## Finding a suitable band gap among crystals of space group R3m

The aim is to find, among 14 crystals of space group R3m, a crystal with a band gap of 2.44 eV, allowing 0.20 eV. Calculations with HSE06 in VASP 6.6.1 are done for one candidate after another. The structures used here had previously been relaxed with PBEsol. Each candidate's mean atomic mass, known beforehand, appears in the table below.

\begin{tabular}{lr}
\hline
candidate & mean atomic mass (u) \\
\hline
Cs2TiBr3Cl3 & 73.31 \\
MgZnSe2 & 61.91 \\
CdHgS2 & 94.28 \\
LuAlO3 & 49.99 \\
Ti3GeO8 & 28.69 \\
SrZrO3 & 45.37 \\
MgAlGaO4 & 26.43 \\
Zn5TeS4 & 58.27 \\
Zn4SnSe2S3 & 63.44 \\
InGaZnO4 & 44.85 \\
MgZnTe2 & 86.22 \\
GaCuTeS & 73.23 \\
CsKPt4Se6 & 118.85 \\
GaAlN2 & 31.18 \\
\hline
\end{tabular}

For crystals of space group R3m, earlier results indicate that the band gap is mostly smaller where the mean atomic mass is higher. This relation helps in choosing which candidate to try. The first candidate is CsKPt4Se6, and its band gap comes out as 1.72 eV. Being below the target, this result leads us to CdHgS2, which has a lower mean atomic mass of 94.28 u. The calculation returns 1.17 eV. For CdHgS2, the value moved the wrong way despite its mean atomic mass, which shows that other factors play a part. The search goes on. Since the value is too low, we move to a crystal with a lower mean atomic mass, namely Cs2TiBr3Cl3 at 73.31 u. Its result is 2.85 eV. Being above the target, this result leads us to MgZnTe2, which has a higher mean atomic mass of 86.22 u. The calculation returns 2.32 eV. That crystal meets the target within the tolerance, so the search concludes here, having taken four runs.